Using UPET 0.3.1 with PET-OMAD-S, we search for the pressure giving Y3Pd4 (R-3) a mean nearest-neighbour distance of 2.8214 Å, within 0.0010 Å. Runs can only be done at 0, 1, 2 and 4 GPa.

The first run, at 0 GPa, gives 2.8248 Å. Next comes 1 GPa, chosen because pressure usually brings the atoms closer together and the value so far is too high. This run gives 2.8182 Å. No setting reaches the target. 0 GPa and 1 GPa are neighbours, and 2.8214 Å lies between their results, yet neither falls within the tolerance. The closest is 1 GPa, with 2.8182 Å, and a straight line between the two results meets the target at about 0.5 GPa.